This report covers a search for the share of Te replaced by Se that gives Bi2Te3 (R3m) a lattice parameter b of 4.1325 Å within 0.0100 Å, based on r2SCAN+D3(BJ) calculations in the unnamed plane-wave code. Runs can only be made at the following settings: 0, 33.3, 66.7, 83.3 and 100 %.

A first run at 66.7 % gives a value of 4.2080 Å. Too high. With one point the trend is unknown, so 100 % is tried next, giving 4.1298 Å.

That meets the target of 4.1325 Å within the set tolerance, so no further runs are needed. Interpolation gives approximately 98.9 % for an exact value of 4.1325 Å.